Search for the biaxial strain in the (001) plane that yields a target volume per atom in TiSi2 (Fddd)

A target volume per atom of 14.189 Å³ for TiSi2 (Fddd), within 0.050 Å³, is approached by varying the biaxial strain in the (001) plane, with each run computed using r2SCAN in the unnamed plane-wave code. The accessible settings were limited to -2, -1, 0, +1 and +2 %, and no intermediate values were considered.

The first run, at 0 %, gives 13.965 Å³. +2 % was tried next, because the value so far was too low and stretching a crystal usually gives it more volume. It gave 14.464 Å³. Linear estimation based on the last two runs gives a setting of about +0.9 %. The run at +1 %, the closest available, results in 14.214 Å³. This result is within the tolerance, so the search was concluded.